We sought the biaxial strain in the (001) plane at which the mean nearest-neighbour distance of Mg4CdO5 (I-4m2) reaches 1.995 Å, within 0.001 Å, using PBEsol calculations in VASP 6.6.1. The calculations are limited to -2.4, -1.6, -0.8 and 0 %.

We started at 0 % and obtained 2.001 Å. So far the result is too high. It is known that stretching a crystal usually moves its atoms apart. The search therefore moves to -0.8 %. There the value is 1.998 Å. Drawing a straight line through the last two results gives about -1.60 % for the target. The closest setting available, -1.6 %, gave 1.995 Å. This meets the tolerance. In total, the search required three runs.